We are given 10 crystals that contain hafnium and wish to find one whose maximum zone-centre phonon frequency without LO shift lies within 10 cm⁻¹ of 260 cm⁻¹. The maximum zone-centre phonon frequency without LO shift is computed for a single candidate at a time, with r2SCAN in GPAW 26.7.0. For each candidate the bulk modulus has been calculated before, and the values are listed in the table.

```
candidate     structure  bulk modulus (GPa)
HfNiGe     half-Heusler                 159
HfTaGe2          P4/mmm                 142
HfPtSi     half-Heusler                 172
HfC           rock salt                 251
HfNiSi     half-Heusler                 167
HfZn          CsCl type                 126
HfZn2       cubic Laves                 121
HfTaC2           P4/mmm                 293
HfRu          CsCl type                 209
ZrHf            WC type                 103
```

For crystals that contain hafnium, earlier results indicate that the maximum zone-centre phonon frequency without LO shift is mostly higher where the bulk modulus is higher. We let this steer the search.

Starting with HfNiGe, the calculation gives 248 cm⁻¹. The target has not been reached, and so the next choice is HfPtSi, with a higher bulk modulus (172 GPa). This gives 260 cm⁻¹. This is the crystal we were looking for, so the search ends here.